## Sr2MgCd3Bi2Sb2 (Cm) with the biaxial strain in the (001) plane varied to match a required strain normal to the plane

For Sr2MgCd3Bi2Sb2 (Cm), the question was which biaxial strain in the (001) plane would bring the strain normal to the plane to -0.698 %, within 0.100 %. Runs with HSE06 in the unnamed code were made to settle it. The available settings were -1.6, -0.8, +0.8 and +1.6 %, and no calculations were made between or beyond them.

We began at -1.6 % and obtained 1.335 %. The result so far was too high. Since a crystal that is stretched in a plane usually gets thinner across it, the next run used -0.8 %, which gave 0.665 %. Treating the last two results as lying on a straight line gave an estimate of about +0.83 %, so the next run was made at +0.8 %, yielding -0.645 %. This was within the tolerance of the target, and the search ended after three runs.